For Si (diamond), we vary the share of Si replaced by Sn until the density matches 4.90 g/cm³ within 0.10 g/cm³. All runs use PET-OMAD-S in UPET. The available settings are limited to 0, 37.5, 62.5, 75 and 100 %.

We start at 75 % and obtain 5.20 g/cm³.

The result lies above the target, so we probe 37.5 % to see which way the value moves. This run gives 4.13 g/cm³.

The last two runs define a straight line that meets the target at about 64 %. We therefore calculate at 62.5 %, the nearest option, which gives 4.89 g/cm³.

This value is within the tolerance, which ends the search.

We summarize all of these runs in the table below, listed in the order in which they ran.

| share replaced (%) | density (g/cm³) |
|---|---|
| 75 | 5.20 |
| 37.5 | 4.13 |
| 62.5 | 4.89 |